Finding a target effective hole mass among crystals that contain strontium

To find which of 8 crystals that contain strontium reaches an effective hole mass of 2.111 mₑ within 0.070 mₑ, the effective hole mass is calculated for one candidate after another with rev-vdW-DF2 in Quantum ESPRESSO 7.5.

The minimum direct gap of each candidate is known from previous calculations:

| candidate | minimum direct gap (eV) |
|---|---|
| SrPbSbI (R3m) | 1.35 |
| SrSnO2 (P2_1/m) | 1.86 |
| Sr2Bi2Se5 (P-3m1) | 0.60 |
| SrSnI2Br2 (R3m) | 2.19 |
| Sr2Pb2SO3 (Fmm2) | 0.65 |
| Na4SrTe2F2 (P4/mmm) | 0.65 |
| SrPbAsI (R3m) | 1.52 |
| SrSnF4 (P4/nmm) | 3.67 |

Among crystals that contain strontium, a larger minimum direct gap mostly goes with a larger effective hole mass, according to earlier results. The search uses this.

1. First calculated: SrPbSbI, at 0.522 mₑ.
2. To bring the value up, SrSnI2Br2 is taken next, with a larger minimum direct gap of 2.19 eV. It gives 2.148 mₑ.

This crystal meets the criterion, so no further candidates are checked.